Finding the share of Se replaced by P that gives VTl3Se4 (I-43m) the desired lattice parameter a

At which share of Se replaced by P does the lattice parameter a of VTl3Se4 (I-43m) come to 7.613 Å, within 0.006 Å? The question was answered with PBEsol calculations carried out in Quantum ESPRESSO. Runs are available at 0, 6.25, 12.5 and 25 % and at no other settings, which means the setting in question can only be one of these.

The initial run is made at 25 % and gives 7.519 Å. The first run sat at one end of the available settings, and its value came out too low. That left settings on one side only, so the search moved to 12.5 %, which gave 7.576 Å. Drawing a straight line through the two most recent points puts the target at roughly 4.4 %, and the run at 6.25 %, the nearest available setting, yields 7.612 Å. That is close enough to 7.613 Å to fall within the tolerance, and no further runs were needed.